Among 9 crystals that contain aluminium, one with a band gap of 5.0 eV, within 0.1 eV, is wanted. Calculations with CAM-B3LYP in VASP 6.6.1 treat one candidate at a time. The following table gives the mean nearest-neighbour distance of the candidates. The values come from earlier calculations.

| candidate | structure | mean nearest-neighbour distance (Å) |
|---|---|---|
| AlCd2AgS4 | I-42m | 2.375 |
| ZnAlCdAgS4 | I-4 | 2.348 |
| MgZrAlIr | F-43m | 2.770 |
| Al2GaAg3S6 | P31m | 2.419 |
| AlAgS2 | P3m1 | 2.419 |
| AlAuSe2 | I-42d | 2.462 |
| Al2CuAuSe4 | I-4 | 2.437 |
| AlCuSe2 | I-42d | 2.416 |
| Zn2AlAgS4 | I-42m | 2.321 |

Among crystals that contain aluminium, a larger mean nearest-neighbour distance has in earlier results mostly gone together with a smaller band gap. The search draws on this tendency. A first calculation for Zn2AlAgS4 gives a band gap of 5.8 eV. This is too high, so a crystal with a larger mean nearest-neighbour distance comes next. It is AlAuSe2, with a mean nearest-neighbour distance of 2.462 Å, and it gives 3.8 eV. A straight line through the last two results puts the target at a mean nearest-neighbour distance of about 2.377 Å. Among the remaining candidates, AlCd2AgS4 comes nearest with 2.375 Å, and it gives 5.2 eV. The straight line through the previous two results points to a mean nearest-neighbour distance of about 2.387 Å. The nearest candidate left is AlCuSe2, whose mean nearest-neighbour distance is 2.416 Å. The result is 5.0 eV. This value is close enough to the target of 5.0 eV. The search among the crystals ends here.